The aim here is to find the biaxial strain in the (001) plane at which ZrHfSiGeO8 (I-4m2) attains a volume per atom of 11.99 Å³, to within 0.03 Å³. The answer comes from calculations with PBE, run in Quantum ESPRESSO. Calculations are available only at the following settings: 0, +1.2, +2.4 and +3.6 %.

An initial run is made at +1.2 %, and it gives 11.77 Å³.

It is well established that stretching a crystal usually gives it more volume. As the current result was too low, the setting +2.4 % was the sensible next choice, and it returned 11.97 Å³.

This meets the target within the tolerance, and two runs were needed in all.